### Biaxial strain in the (0001) plane as a means of adjusting the band gap of GaN (wurtzite)

Calculations with WC in PySCF 2.15.1 were used to find the biaxial strain in the (0001) plane at which GaN (wurtzite) has a band gap of 1.73 eV, within 0.01 eV. The calculations used structures that had previously been relaxed with PBEsol. No setting other than 0, +0.8, +1.6 and +2.4 % is accessible to the calculations.

The starting point was +1.6 %, which gave 1.62 eV.

The value was too low, but one run cannot show the direction. We therefore ran a second calculation at +0.8 % and obtained 1.73 eV.

This lies within the tolerance of the target value. No further runs are needed.